## Finding the biaxial strain in the (10-10) plane that gives Ta3V7Ge6 (P-62m) a chosen volume per atom

The aim is to find the biaxial strain in the (10-10) plane at which Ta3V7Ge6 (P-62m) has a volume per atom of 15.0 Å³, within 0.1 Å³. The runs were made with PBEsol in Quantum ESPRESSO. The choice is limited to 0, +1.5, +3 and +4.5 %, since these are the only settings at which runs can be made.

The result of the first run, at 0 %, is 14.4 Å³. Here the value is too low, and stretching a crystal usually gives it more volume. This points to +1.5 % as the next setting, which yields 14.7 Å³. The last two results, joined by a straight line, reach the target at about +3.0 %. A run at +3 %, the nearest setting, gives 15.0 Å³. The result lies within the tolerance, and the search stops here.